The biaxial strain in the (010) plane at which Al2AsN (Cm) reaches a target mean nearest-neighbour distance

At which biaxial strain in the (010) plane does the mean nearest-neighbour distance of Al2AsN (Cm) come to 2.0561 Å? We accept results within 0.0008 Å. The calculations use PBEsol in Quantum ESPRESSO. The runs are limited to -1, -0.5, 0, +0.5 and +1 %.

We begin with a run at 0 %. It gives 2.0518 Å. It is known that stretching a crystal usually moves its atoms apart. The current value is too low, so the next setting was +1 %. This run gave 2.0606 Å.

The last two runs give a linear estimate of about +0.49 %. The nearest available setting is +0.5 %. It gives 2.0561 Å. This is within the tolerance of the target, so the search ends.